The question is simple to state: what strain along [100] under uniaxial stress gives Ba3Ti2SnO9 (Cmmm) a uniaxial stress of -3.6 GPa, to within 0.7 GPa? Calculations with r2SCAN+D3(BJ)-ATM in the unnamed code provide the answer. I can only run the calculation at the following settings: -2.4, -1.2, +1.2 and +2.4 %.

A run at +1.2 % comes first, and it yields 3.4 GPa.

My result is too high at this point. Since more stretching needs more tensile stress, the next setting should be -1.2 %. It gives -3.6 GPa.

I have reached the target of -3.6 GPa: -1.2 % gives -3.6 GPa, and the search needed two runs.